Calculations with PET-OMAD-S in UPET 0.3.1 are carried out at several settings of biaxial strain in the (010) plane in order to determine where the mean nearest-neighbour distance of Ga2InSbP2 (Imm2) reaches 2.448 Å, within 0.001 Å. Runs can be carried out at 0, +0.5, +1 and +1.5 % only.

A first calculation is carried out at 0 %. It gives 2.438 Å.

With the value too low, the relation that stretching a crystal usually moves its atoms apart determines the side on which to continue. The run at +0.5 % returns 2.441 Å.

Fitting a straight line to the two most recent runs gives an estimate of about +1.67 %. The nearest setting that can be used is +1.5 %, where the result is 2.448 Å.

As this lies within the tolerance, the search terminates here.